Finding the strain along [001] under uniaxial stress that gives Ta3NbC4 (Pmmm) a desired volume per atom

We want to find the strain along [001] under uniaxial stress at which Ta3NbC4 (Pmmm) has a volume per atom of 11.11 Å³, to within 0.01 Å³, using PET-MAD-S 1.6 calculations in UPET 0.3.1. Calculations are available only at the following settings: -0.75, 0, +0.75 and +1.5 %.

Starting at 0 %, the result is 11.14 Å³. The value so far is too high. Since stretching a crystal usually gives it more volume, the next setting to try is -0.75 %, which gives 11.11 Å³. That is close enough to the target of 11.11 Å³, and the search stops.